### Search over the biaxial strain in the (10-10) plane for a target density of ZnO (wurtzite)

To locate the biaxial strain in the (10-10) plane giving a density of 5.68 g/cm³ (within 0.01 g/cm³) for ZnO (wurtzite), a series of HSE06 calculations was run in VASP. The grid of settings comprised -2.4, -1.2, 0, +1.2 and +2.4 % only.

The first run, at −2.4 %, gave 5.74 g/cm³. The result was too high. It is known that stretching a crystal usually lowers its density. The search therefore moved to −1.2 %, and this run gave 5.68 g/cm³. This was within the tolerance, and the search ended.